Which of 9 crystals that contain cadmium had an effective electron mass of 0.225 mₑ, to within 0.007 mₑ, was determined by calculating one candidate at a time with PBEsol in Quantum ESPRESSO.

Earlier calculations had already given the minimum direct gap of every candidate. These values were as follows.

\begin{tabular}{lr}
\hline
candidate & minimum direct gap (eV) \\
\hline
Cd7Se2S5 (I-4m2) & 0.75 \\
ZnCd3Se4 (Cm) & 0.57 \\
MgCdSn2O6 (R3) & 1.81 \\
Ga3InCd2O8 (R-3m) & 1.43 \\
ZnCd3Se4 (Pm) & 0.57 \\
MgZn2CdSi2O8 (C2) & 2.65 \\
Zn3Cd2S5 (R3m) & 1.33 \\
AlCd2AgSe4 (I-42m) & 0.70 \\
CdTe (wurtzite) & 0.66 \\
\hline
\end{tabular}

The choice of candidates followed earlier results for crystals that contain cadmium, in which a larger minimum direct gap mostly came with a larger effective electron mass.

ZnCd3Se4 (Cm) was calculated first and gave 0.060 mₑ. A result that low called for a larger minimum direct gap. The next candidate, MgCdSn2O6, with a minimum direct gap of 1.81 eV, gave 0.226 mₑ. This crystal met the tolerance, and the search stopped after two runs.